On the volume per atom of crystals of space group Imm2 and the choice of a crystal with a set value

The question is which of 12 crystals of space group Imm2 has a volume per atom of 29.14 Å³, within 0.70 Å³. The volume per atom is calculated with PET-MAD-S 1.6 in UPET, one candidate at a time.

For all candidates, the mean atomic mass is known beforehand, as shown below.

| candidate | mean atomic mass (u) |
|---|---|
| SiGe5 | 65.2 |
| Ga2InSbAs2 | 87.6 |
| Al4GaAs2P3 | 42.0 |
| NaLaZr2O6 | 44.0 |
| Al2Ga3Sb3P2 | 69.0 |
| Cu2GeSe3 | 72.8 |
| Zn2Hg3Te4Se | 132.2 |
| ZrHf2Nb2N5 | 70.4 |
| In3SbAsP | 95.4 |
| TiTa3WC5 | 83.5 |
| Al2GaBi2P | 95.4 |
| Si2Ge3Pb | 80.2 |

The choice was guided by earlier results for crystals of space group Imm2, in which a higher mean atomic mass usually accompanied a larger volume per atom.

For SiGe5, the first crystal calculated, the volume per atom is 22.40 Å³. This is too low, so a crystal with a higher mean atomic mass is taken next: Ga2InSbAs2, with a mean atomic mass of 87.6 u. It gives 26.48 Å³. The result lies below the target, and the search moves to a higher mean atomic mass. For In3SbAsP (95.4 u) the calculation yields 29.50 Å³. This crystal is therefore the one that was sought, and the search ended there.